# Finding the biaxial strain in the (100) plane that gives Mo4Te3SeS4 (Cm) a set minimum direct gap

Search over biaxial strain in the (100) plane for Mo4Te3SeS4 (Cm): the minimum direct gap should come to 0.76 eV within 0.01 eV. Calculations: PBE+D3(BJ), VASP. The available settings are -1.6, -0.8, 0 and +0.8 %, and no runs can be made at other values.

Starting at 0 %, the result is 0.58 eV.

Below target. To find the direction, a second run at +0.8 %: 0.48 eV.

From a linear estimate, the target lies at about -1.44 %. Running the nearest setting, -1.6 %: 0.77 eV.

That is near enough to 0.76 eV, so the search ends after three runs.